Which of 10 crystals that contain tantalum has a density of states near the Fermi level of 1.30 states/eV per atom, within 0.03 states/eV per atom? We answer this by calculating the density of states near the Fermi level of one candidate after another with r2SCAN in VASP.

The following table lists the mean nearest-neighbour distance of the candidates, taken from earlier calculations.

```
candidate         structure  mean nearest-neighbour distance (Å)
ZrTaNbN3               Imm2                                2.199
HfTa3                 P-6m2                                2.952
TaNbRu2              P4/mmm                                2.714
Ca2TaSbO6            P4/mmm                                2.189
ZrTaZnPt               P4mm                                2.795
TaCo3Ru3W              P4mm                                2.587
Ta2VMoC4               C2/m                                2.163
KTaS3      cubic perovskite                                2.621
TaNb3VN5                 Cm                                2.164
TaPt2Mo                Pmm2                                2.767
```

Earlier results for crystals that contain tantalum show that those with a larger mean nearest-neighbour distance mostly have a higher density of states near the Fermi level. This guides the choice of candidates.

The first candidate is TaPt2Mo, with a calculated density of states near the Fermi level of 0.44 states/eV per atom. This is below the target, so a crystal with a larger mean nearest-neighbour distance is next: HfTa3, with 2.952 Å. It gives 1.31 states/eV per atom. It is the crystal that was looked for, and the search ends here.